# Finding the share of S replaced by Te that gives In2SeS (single layer) a target mean nearest-neighbour distance

We determine the share of S replaced by Te at which the mean nearest-neighbour distance of In2SeS (single layer) reaches 2.6167 Å within 0.0080 Å, using PET-OMat-S calculations in UPET. Within this study, simulations are restricted to 0, 25, 50, 75 and 100 %.

Starting from 50 %, the result is 2.6634 Å. The value exceeds the target. Since a single run gives no direction, we try 25 % next, obtaining 2.6412 Å. Further along, at 0 %, the result is 2.6194 Å. This value is within the tolerance, and the search stops here after three runs.

All runs described above are listed below in the order in which they were performed.

```
share replaced (%)  mean nearest-neighbour distance (Å)
50                                               2.6634
25                                               2.6412
0                                                2.6194
```